Using UPET 0.3.1 with PET-MAD-S 1.6, we search for the strain along [001] under uniaxial stress at which the uniaxial stress of W2MoO9 (Cmmm) equals -8.9 GPa within 0.8 GPa. Calculations are possible at -1.6, -0.8, +0.8 and +1.6 %, but not at any setting in between.

The first run, at +0.8 %, gives 3.9 GPa. The current value is too high, and more stretching needs more tensile stress. This points towards -0.8 %, where the result is -4.4 GPa. From a straight line through the two most recent points, the target lies near -1.67 %. At -1.6 %, the nearest available setting, the result is -9.2 GPa. The target of -8.9 GPa is met within the tolerance, and the search ends here.

The following table gathers the runs described above, listed in the order they were done.

| strain (%) | uniaxial stress (GPa) |
|---|---|
| 0.8 | 3.9 |
| -0.8 | -4.4 |
| -1.6 | -9.2 |